Finding the biaxial strain in the (100) plane at which PbTiO3 (P4mm) reaches a target volume per atom

For PbTiO3 (P4mm), a volume per atom of 13.853 Å³ is wanted, within 0.030 Å³. The biaxial strain in the (100) plane that gives it is found from PBE calculations in VASP. Only the settings -1.2, 0, +1.2 and +2.4 % are available for runs.

The search is started at 0 %. The result is 14.053 Å³. The present value is too high. The side to search is set by a known relation: stretching a crystal usually gives it more volume. Accordingly -1.2 % is used. It yields 13.842 Å³. The run at -1.2 % gives 13.842 Å³. The target is met. The search took two runs. For exactly 13.853 Å³, about -1.14 % would be needed. This is found by interpolation between the runs.